**Crystals that contain titanium: search for a prescribed formation energy**

Calculations with PBEsol in the unnamed code are carried out on 15 crystals that contain titanium, one at a time, to find one with a formation energy of -2.7429 eV/atom, within 0.1000 eV/atom. The mean nearest-neighbour distance of each candidate is known from earlier calculations and is listed below.

| candidate | mean nearest-neighbour distance (Å) |
|---|---|
| TiNbAl5Mo (P4/mmm) | 2.76 |
| Ti2O3 (R-3c) | 2.00 |
| TiZn (CsCl type) | 2.68 |
| TiTa2NbCo8 (R3m) | 2.45 |
| Ti2TaRu3 (P4/mmm) | 2.65 |
| TiNi4PbO8 (F-43m) | 1.95 |
| Ti3Ru2Mo (P4/mmm) | 2.65 |
| CaTi2PbO6 (I-42m) | 2.07 |
| Ti5Ru4W (P4/mmm) | 2.65 |
| HfTi3Si3Ge (Pm) | 2.50 |
| TiZn3 (Fm-3m) | 2.64 |
| Ti3NbO8 (Cm) | 1.87 |
| TiTa2N3 (P-6m2) | 2.18 |
| HfTiV2O8 (P1) | 1.87 |
| Mg2ZrTiO6 (P4/mmm) | 2.10 |

Earlier results for crystals that contain titanium show that those with a larger mean nearest-neighbour distance mostly have a higher formation energy. This relation is used to guide the choice of candidates.

The search begins with Ti2O3. Its formation energy is calculated to be -3.0080 eV/atom.

Since the result falls short of the target, the next candidate should have a larger mean nearest-neighbour distance. CaTi2PbO6, at 2.07 Å, is selected and yields -2.7901 eV/atom.

This crystal meets the criterion, and no further candidates need to be examined.